# Going through films with (010) faces for one with the wanted minimum direct gap

We want a crystal with a minimum direct gap of 1.91 eV, within 0.10 eV, from a list of 10 films with (010) faces. Method: r2SCAN, program: VASP, one candidate per run. For a start, here is the mean nearest-neighbour distance of each candidate from earlier calculations.

| candidate | crystal structure | film | mean nearest-neighbour distance (Å) |
|---|---|---|---|
| ZrHfO4(010) | Pc | 10.1 Å | 2.0564 |
| AlGaIn4N6(010) | Cm | 15.3 Å | 1.9872 |
| TiSiO4(010) | Pmc2_1 | 15.3 Å | 1.6527 |
| Al2GaAs2P(010) | Imm2 | 11.9 Å | 2.3877 |
| MgZnO2(010) | Pmc2_1 | 16.8 Å | 1.9415 |
| KClO3(010) | P2_1/m | 8.4 Å | 1.7291 |
| ZnHg2Te3(010) | Imm2 | 6.9 Å | 2.7027 |
| Al2GaAsP2(010) | Imm2 | 5.9 Å | 2.3610 |
| B4PN3(010) | Cm | 6.8 Å | 1.5744 |
| Cd3Te2Se(010) | Imm2 | 20.2 Å | 2.7125 |

Among films with (010) faces, a larger mean nearest-neighbour distance mostly goes with a smaller minimum direct gap in earlier results. We use that to guide the choice. Starting with Cd3Te2Se(010): 1.32 eV. Below target. Next is ZnHg2Te3(010), with a smaller mean nearest-neighbour distance (2.7027 Å). Result: 1.29 eV. The result for ZnHg2Te3(010) goes against the guide, so there is more at play than mean nearest-neighbour distance. We keep going. Since that's too low, we look for a smaller mean nearest-neighbour distance. For Al2GaAs2P(010) the mean nearest-neighbour distance is 2.3877 Å, and the result is 1.98 eV. So this crystal is the one the search was after. Done after three runs.